**Tuning the ionisation energy of AlAs (wurtzite) through the thickness of a film with (11-20) faces**

The aim of this part of the work was to locate the thickness of a film with (11-20) faces for which the ionisation energy of AlAs (wurtzite) equals 5.57 eV within a tolerance of 0.01 eV. The calculations were carried out with r2SCAN in GPAW. Since runs are possible only at 6, 10, 14 and 18 Å, the answer is restricted to these values.

We began at 14 Å, where the calculation yields 5.63 eV. With the value above the target and only one run available, we probed the dependence with a calculation at 6 Å, which gives 5.74 eV. Since the change went the wrong way, the following run was placed on the opposite side, at 18 Å. It gives 5.57 eV. The result is thus within the tolerance, and the search concluded after three runs in total.